# On the choice of biaxial strain in the (001) plane that gives Ag3Pd3Sn2 (Pmm2) a desired volume per atom

The question here is at which biaxial strain in the (001) plane the volume per atom of Ag3Pd3Sn2 (Pmm2) reaches 18.210 Å³, within 0.020 Å³, and calculations with MACE-MPA-0 in MACE 0.3.16 are used to answer it. The calculations, however, can be carried out only at the settings 0, +1, +2 and +3 %, and the answer must therefore be sought among these values.

A first calculation at 0 % yields 17.790 Å³. It is known that stretching a crystal usually gives it more volume. With the current value too low, this fixes the side on which the search must continue, and the run with +1 % returned 17.919 Å³. The last two runs, joined by a straight line, suggest that the target is reached at about +3.3 %. We therefore take +3 %, the nearest setting, and obtain 18.197 Å³. This meets the target 18.210 Å³ within the tolerance, which concludes the search after three runs.